**Locating a desired minimum direct gap among crystals that contain zirconium**

This section looks among 12 crystals that contain zirconium for one whose minimum direct gap lies within 0.10 eV of 0.76 eV. Each candidate was calculated in turn with LDA in CP2K 2026.2.

Earlier calculations give the volume per atom for every candidate, as shown below.

```
candidate      structure  volume per atom (Å³)
ZrTiO4             P-4m2                  10.1
Zr3TiO8            P-43m                  10.5
ZrTi2Pb3O9          Pmm2                  12.9
Cs2ZrF6            P-3m1                  17.8
ZrSO              P4/nmm                  13.1
ZrTiO4              C2/m                  12.5
ZrTiCo2P2          P-4m2                  13.7
ZrCoSb      half-Heusler                  17.8
Zr2SeS3             P3m1                  21.6
ZrTiPb2O6           P4mm                  13.0
ZrSe2             Pca2_1                  22.0
ZrO2              P2_1/c                  11.3
```

Earlier results show a tendency among crystals that contain zirconium: a larger volume per atom mostly goes with a smaller minimum direct gap. This served as a guide for the choice.

1. A first calculation for ZrTiO4 (C2/m) gave 3.02 eV.
2. This is too high, so I turned to a crystal with a larger volume per atom: Cs2ZrF6, whose volume per atom is 17.8 Å³. It gave 7.04 eV.
3. The result for Cs2ZrF6 moved away from the target, against the rule of thumb, so the volume per atom is not all that counts. With the result too high, a larger volume per atom was called for, and ZrSe2 (22.0 Å³) came next, giving 0.70 eV.

That places the crystal within the tolerance, and the search among the candidates ended there.